Looking among sheets that contain tellurium for one with the wanted minimum direct gap

The task is to pick out, from 12 sheets that contain tellurium, a crystal whose minimum direct gap is 3.55 eV within 0.07 eV. Each candidate is calculated in turn with r2SCAN+D3(BJ), using VASP. We already have the mean nearest-neighbour distance of each candidate from earlier calculations. I have listed them here:

| candidate | form | mean nearest-neighbour distance (Å) |
|---|---|---|
| TiPtTe2Se2 | single layer | 2.57 |
| Bi2Te2Se | 2 layers | 3.05 |
| BiSb3Te3Se3 | 2 layers | 2.89 |
| Ga6TeSe5 | single layer | 2.46 |
| Sb2TeSeS | 3 layers | 2.82 |
| ScSb3Te2Se4 | single layer | 2.78 |
| BiSb3Te5Se | 2 layers | 2.94 |
| GaInTe2 | turned 180°, Te over In | 2.68 |
| MoTeS | single layer | 2.52 |
| Ga2InTeSe2 | 2 layers | 2.53 |
| Bi2Sb4Te3Se6 | single layer | 2.86 |
| CdMoTeO6 | 2 layers | 1.86 |

In earlier results for sheets that contain tellurium, the ones with a larger mean nearest-neighbour distance were mostly the ones whose minimum direct gap was smaller, and that guided the order of the search.

I started with GaInTe2, which gave 1.30 eV. Too low, so the search moved to a smaller mean nearest-neighbour distance. The next candidate, CdMoTeO6 with 1.86 Å, gave 3.57 eV. Since that is close enough to 3.55 eV, this crystal is the one the search was meant to find, and the search ends after two runs.